Search for a density target among crystals of space group P4mm that contain nitrogen

Problem: which of 9 crystals of space group P4mm that contain nitrogen has a density of 4.346 g/cm³ within 0.090 g/cm³? The density is calculated one candidate at a time with PBE in the unnamed plane-wave code. The following table gives the known mean atomic mass of all candidates.

| candidate | mean atomic mass (u) |
|---|---|
| La3N | 107.68 |
| LuScN2 | 61.98 |
| Sc2GaN3 | 33.61 |
| Be3W2N | 68.12 |
| Zr2Zn2N3 | 50.75 |
| Sc3BN2 | 28.95 |
| La3RuN4 | 71.73 |
| ZnSn2N2 | 66.16 |
| CsVCoN3 | 47.47 |

The choice is guided by earlier results for crystals of space group P4mm that contain nitrogen, in which a higher mean atomic mass was mostly accompanied by a higher density.

Starting with ZnSn2N2, the calculated density is 5.833 g/cm³. Too high. Next: CsVCoN3, with a lower mean atomic mass (47.47 u). Result: 4.596 g/cm³. The result exceeds the target. The next candidate has a lower mean atomic mass: Sc2GaN3 (33.61 u), giving 4.323 g/cm³. This crystal is the one sought, and the search ends after three runs.